Screening crystals of space group R3m that contain germanium by volume per atom

Here 14 crystals of space group R3m that contain germanium are searched for a volume per atom of 22.2 Å³, within 0.8 Å³, with one candidate at a time calculated by MACE-MPA-0 in MACE 0.3.16.

Each candidate's mean atomic mass is known beforehand and appears in the table below.

\begin{tabular}{lr}
\hline
candidate & mean atomic mass (u) \\
\hline
TiCoSi2Ge2 & 51.37 \\
GeSnC3 & 45.47 \\
Ge2Sn5Pb3 & 136.04 \\
SiGe3 & 61.49 \\
Si3Ge5C2 & 47.14 \\
GeSb7 & 115.62 \\
Si3Ge2Sn3 & 73.21 \\
HfSi4Ge4C & 59.34 \\
BeGeAs2 & 57.87 \\
Li2CdGe2Sn & 65.04 \\
ZrCoSi2Ge2 & 58.60 \\
Sr4GeTe4Se & 101.25 \\
HfCoSi2Ge2 & 73.14 \\
Si5Ge2C3 & 32.17 \\
\hline
\end{tabular}

Among crystals of space group R3m that contain germanium, a higher mean atomic mass has mostly gone with a larger volume per atom in earlier results, and this guides the search.

Calculated first, TiCoSi2Ge2 gives 15.5 Å³. Next, because the value is too low, comes Si3Ge2Sn3, whose mean atomic mass of 73.21 u is higher. Its result is 26.3 Å³. On a straight line through the two latest results, the target lies near a mean atomic mass of 64.92 u. Among the remaining candidates, Li2CdGe2Sn (65.04 u) is closest and yields 21.6 Å³. The crystal thus meets the target within the tolerance, and the search ended.